## Adjustment of strain along [001] under uniaxial stress toward a set density for In2AuSn2 (C2/c)

The target was a density of 8.450 g/cm³ for In2AuSn2 (C2/c), within 0.004 g/cm³, reached by varying the strain along [001] under uniaxial stress. The calculations used PBE in VASP. Runs were possible only at 0, +1.2, +2.4 and +3.6 %.

The first run, at 0 %, gave 8.474 g/cm³. The value so far was too high. Since stretching a crystal usually lowers its density, the next run used +2.4 %, which gave 8.414 g/cm³.

A straight line through the last two runs reached the target at about +1.0 %. The nearest available setting, +1.2 %, gave 8.448 g/cm³. As this lay within the tolerance, the search stopped here, having used three runs.